**Control of the biaxial strain in the (11-20) plane to set the mean nearest-neighbour distance of YScInN3 (P3m1)**

At which biaxial strain in the (11-20) plane does YScInN3 (P3m1) attain a mean nearest-neighbour distance of 2.2487 Å (tolerance 0.0030 Å)? This is addressed with PBEsol calculations performed in GPAW. Calculations are available only at the following settings: -2.4, -1.6, -0.8 and 0 %.

The first setting, -1.6 %, yields 2.2660 Å. It is known that stretching a crystal usually moves its atoms apart. As the value so far is too high, the search moves to -2.4 %, which gives 2.2474 Å. This lies within the tolerance, and the search ends.